Here are 9 crystals that contain silicon. We want one whose band gap comes to 7.223 eV, within 0.300 eV. Candidates are calculated one after another with HSE06 in Quantum ESPRESSO. The atomic positions and cells come from an earlier relaxation with PBEsol. The following table lists the known mean atomic mass of each candidate:

| candidate | structure | mean atomic mass (u) |
|---|---|---|
| ZrSiC2 | P6_3mc | 35.8 |
| MgSiO3 | R-3 | 20.1 |
| Sr3SiO | Imma | 61.4 |
| ZrTiSi2O8 | Pm | 26.9 |
| Sr3SiS | Imma | 64.6 |
| SiO2 | P4_12_12 | 20.0 |
| KAlSi | half-Heusler | 31.4 |
| TiSiC2 | P6_3mc | 25.0 |
| TiSiO4 | Pmc2_1 | 23.3 |

In earlier results for crystals that contain silicon, those with a higher mean atomic mass mostly had a smaller band gap. This rule shapes which candidate comes next.

The search opens with Sr3SiO. Its band gap is 0.556 eV. The result is too low. The next pick is TiSiC2, with a lower mean atomic mass of 25.0 u. It returns 1.869 eV. That is too low, so the next candidate should have a lower mean atomic mass. The choice is SiO2, whose mean atomic mass is 20.0 u. It gives 7.337 eV. That result is close enough to the target of 7.223 eV. The search ends with this crystal.